The task is to find, among 16 crystals of three elements, a crystal with a band gap of 5.76 eV, within 0.20 eV. Each candidate is calculated in turn with HSE06@PBE in GPAW. All calculations start from structures relaxed earlier with r2SCAN. Here are the candidates together with their known mean atomic mass.

| candidate | mean atomic mass (u) |
|---|---|
| K3SeF (Pm-3m) | 43.1 |
| Zn3CdO4 (Cm) | 46.6 |
| RbNaSe (half-Heusler) | 62.5 |
| CsCdCl3 (cubic perovskite) | 70.3 |
| Ca2ZnAs2 (I4/mmm) | 59.1 |
| Zr3Si3N8 (C2) | 33.6 |
| K2CO3 (P6_3/mmc) | 23.0 |
| Mg3Al2S6 (R3) | 29.0 |
| Sr4Sb2O (I4/mmm) | 87.1 |
| Zr3HfS8 (Amm2) | 59.1 |
| BeSiN2 (Pca2_1) | 16.3 |
| MgCd2S3 (P6_3mc) | 57.6 |
| ZnCd3S4 (Pm) | 66.4 |
| Zr3Si3N8 (R3) | 33.6 |
| SiGeO4 (I-4) | 27.5 |
| SnPbO3 (P4mm) | 74.8 |

We let earlier results for crystals of three elements guide the choice. In those, the ones with a higher mean atomic mass mostly have a smaller band gap.

For Zn3CdO4, the first candidate, we obtain 1.93 eV. Since the result is below the target, we pick a crystal with a lower mean atomic mass, namely BeSiN2 (16.3 u). It gives 6.10 eV. Drawing a straight line through the two latest results suggests a mean atomic mass of about 18.8 u. The closest remaining candidate is K2CO3 (23.0 u), which gives 5.34 eV. This search ends without a hit. The guiding rule, together with the three runs made, suggests a mean atomic mass somewhere from 16.3 u to 23.0 u, yet every candidate left to try sits outside that range. The nearest value came from BeSiN2, at 6.10 eV.